The goal is a band gap of 0.363 eV, within 0.060 eV, among 12 crystals that contain arsenic. The candidates are calculated one by one with PBEsol+D3(BJ) in GPAW. These calculations start from structures that had already been relaxed with r2SCAN. Below, each candidate is shown with its mean atomic mass, known beforehand.

| candidate | structure | mean atomic mass (u) |
|---|---|---|
| Cs2Al2As2O7 | Imm2 | 44.74 |
| In2BiAs | P-4m2 | 128.39 |
| Al2SbAs | R3m | 62.66 |
| SrCu2As2 | P-3m1 | 72.91 |
| Bi3As5Te6 | Pm | 126.22 |
| AlGaAsP | Cm | 50.65 |
| Al3GaIn2As3P3 | Cm | 58.17 |
| CsHgAs3O6 | R3 | 59.48 |
| CuGe2As3 | Cc | 72.26 |
| RbZn4As3 | P4/mmm | 71.47 |
| Al6SbAsP4 | C222 | 40.21 |
| Al4Sb2AsP | Pm | 57.17 |

Earlier results for crystals that contain arsenic show that those with a higher mean atomic mass mostly have a smaller band gap, and this guides which candidate to try next.

Starting with Bi3As5Te6, the band gap is 0.000 eV. Below target. A candidate with a lower mean atomic mass is taken: SrCu2As2, mean atomic mass = 72.91 u, giving 0.000 eV. Because the result is too low, we choose Al2SbAs next, whose mean atomic mass of 62.66 u is lower. Its value is 0.419 eV. That matches the target of 0.363 eV closely enough, and this crystal is the one the search was after.